The aim is the biaxial strain in the (11-20) plane at which the band gap of GaAlN2 (R3m) comes to 2.461 eV, within 0.030 eV. The runs use PBEsol in the unnamed plane-wave code. Calculations are available only at 0, +1, +2 and +3 %.

Starting at 0 %, the value is 2.642 eV. Starting from an end of the range gave a value that was too high. All remaining settings lie on one side, and +1 % is next. The result is 2.464 eV. The value falls within the tolerance, and no further runs are needed.